## Finding the biaxial strain in the (001) plane that gives MgZn2CdTe4 (Cm) the wanted in-plane stress

Using CP2K with LDA, we search for the biaxial strain in the (001) plane at which the in-plane stress of MgZn2CdTe4 (Cm) comes to 1.0 GPa within 0.1 GPa. Runs are only possible at the following settings: -1.5, -0.75, +0.75 and +1.5 %.

A first calculation at -0.75 % yields -0.5 GPa.

It is well established that more stretching needs more tensile stress. With the current value too low, the sensible next choice is +1.5 %, and it yields 1.0 GPa.

This meets the tolerance, and the search ends here, having taken two runs in total.